**Reaching a chosen minimum optical phonon frequency in TiAl (P4/mmm) by adjusting the pressure**

For TiAl (P4/mmm), the pressure giving a minimum optical phonon frequency of 295.61 cm⁻¹ within 1.00 cm⁻¹ is sought through PET-OMAD-S calculations in UPET 0.3.1. Within this study, simulations are restricted to 0, 3, 6 and 9 GPa.

At 0 GPa, the initial calculation yields 267.61 cm⁻¹. An initial calculation at the limit of the range gave a value below the target. Only settings in one direction are therefore left, and 6 GPa follows with 287.46 cm⁻¹. The linear estimate from the last two runs is about 8.5 GPa. At 9 GPa, nearest to it, the result is 296.28 cm⁻¹. This lies within the tolerance of the target, so the search ends after three runs.